# Matching a wanted elastic constant C11 among crystals that contain zirconium

The task is to find, among 9 crystals that contain zirconium, one with an elastic constant C11 of 263.74 GPa within 10.00 GPa. The elastic constant C11 is calculated with r2SCAN in the unnamed code, candidate by candidate.

The mean nearest-neighbour distance of each candidate is known from earlier calculations:

| candidate | mean nearest-neighbour distance (Å) |
|---|---|
| ZrHfS4 (I-4m2) | 2.527 |
| Zr2InC (P6_3/mmc) | 2.522 |
| Zr2TaNbN4 (P-6m2) | 2.227 |
| Zr2HfN3 (P-3m1) | 2.266 |
| ZrW3C4 (R-3m) | 2.196 |
| Zr2HfTiN4 (I-4m2) | 2.219 |
| ZrSe2 (fluorite) | 2.851 |
| ZrSO (P2_13) | 2.254 |
| ZrNiGe (half-Heusler) | 2.536 |

Earlier results show that for crystals that contain zirconium the mean nearest-neighbour distance and the elastic constant C11 mostly move in opposite directions: a larger mean nearest-neighbour distance, a lower elastic constant C11. The choice follows this rule. Zr2TaNbN4 comes first and gives 552.81 GPa. Since the value is too high, we pick ZrNiGe, whose mean nearest-neighbour distance is larger at 2.536 Å. The result is 268.62 GPa. The target of 263.74 GPa is met, and the search ends with this crystal.